### Selection by longitudinal speed of sound from crystals of space group I-4m2

The task in this entry is to find, among 10 crystals of space group I-4m2, one whose longitudinal speed of sound is 4.6 km/s within 0.2 km/s. Each candidate is calculated separately with PET-OMat-S in UPET. The mean atomic mass of each candidate is already known and is listed below.

| candidate | mean atomic mass (u) |
|---|---|
| VSi2BiO8 | 37.0 |
| AlGa2In2N5 | 46.6 |
| Si6GeC7 | 23.2 |
| Mg5Se3S2 | 42.3 |
| Al2CuAsTe2 | 74.6 |
| Si6SnC7 | 26.5 |
| Si6PbC7 | 32.8 |
| AlGa3In4As8 | 80.9 |
| BeCd2Te2Se | 94.7 |
| CoNi2Si3Ge3 | 53.2 |

Among crystals of space group I-4m2, a higher mean atomic mass has mostly gone with a lower longitudinal speed of sound in earlier results. I let this guide which candidate to try.

I start with VSi2BiO8 and obtain 6.9 km/s. To bring the value down I take CoNi2Si3Ge3, whose mean atomic mass of 53.2 u is higher. It yields 5.4 km/s. That is too high, so I turn to a crystal with a higher mean atomic mass: Al2CuAsTe2, whose mean atomic mass is 74.6 u. It gives 4.5 km/s. With this result the crystal matches the target, and I stop.